### Setting the biaxial strain in the (001) plane to get the target strain normal to the plane for TiSi2 (Fddd)

The question was what biaxial strain in the (001) plane brings the strain normal to the plane of TiSi2 (Fddd) to 0.557 %, give or take 0.080 %. I searched for the answer with MACE-MPA-0 in MACE. The settings available to me are -2, -1, +1 and +2 %, and nothing in between.

At +2 %, the first result was -0.761 %.

The value so far was too low. Since a crystal that is stretched in a plane usually gets thinner across it, I knew which side to go to, and the next run at +1 % gave -0.378 %.

A straight line through the last two runs reaches the target at about -1.4 %. The nearest setting I could use was -1 %, and it gave 0.382 %.

That moved toward the target, though not enough. I continued to -2 % and got 0.773 %.

I could not find a setting within the tolerance. The target, 0.557 %, lies between what I got for -2 % and for -1 %, which are next to each other in the list. -1 % is closer, with 0.382 %, and linear interpolation suggests the target would be reached near -1.4 %.